# Tuning the density of TiSnS4 (P3m1) by pressure

This section describes a search for the pressure that brings the density of TiSnS4 (P3m1) to 4.000 g/cm³, with a tolerance of 0.008 g/cm³. All runs use MACE-MPA-0+D3(BJ) in MACE. The available settings are limited to 0, 0.5, 1, 1.5 and 2 GPa, and no runs are possible at other values.

At 0 GPa, a value of 3.957 g/cm³ is obtained in the first run. The next setting is 1 GPa, since the value so far is too low and pressure raises the density. The run with 1 GPa returns 4.047 g/cm³. A straight line through the last two runs reaches the target at about 0.48 GPa. The nearest available setting, 0.5 GPa, is used next and gives 4.004 g/cm³. The target is thereby met within the tolerance, so no further runs are made.